Which of 10 crystals of two elements has a band gap of 2.5 eV, to within 0.1 eV? To answer this, the band gap is calculated candidate by candidate with revPBE+D3(BJ), using CP2K 2026.2. As a preliminary step, the crystal structures had been relaxed with PBEsol, and these structures were then used unchanged. The following table lists the mean atomic mass of each candidate, which is already known.

| candidate | structure | mean atomic mass (u) |
|---|---|---|
| CaBi2 | Cmcm | 153 |
| B6P | R-3m | 14 |
| Al6Si | C2/m | 27 |
| LuC2 | I4/mmm | 66 |
| CdS | wurtzite | 72 |
| Ga2O3 | C2/m | 37 |
| SiC | R3m | 20 |
| GeO2 | Fd-3m | 35 |
| In2O3 | Pbcn | 56 |
| AlP | zinc blende | 29 |

For crystals of two elements, earlier results indicate that a higher mean atomic mass mostly comes with a smaller band gap, so the next candidate is picked accordingly.

For LuC2, with which the search opens, the result is 0.0 eV. Because the last result is too low, we move to B6P, whose mean atomic mass of 14 u is lower. The calculation yields 2.5 eV. This lies within the tolerance around the target of 2.5 eV, so this crystal is the one sought, found after two runs.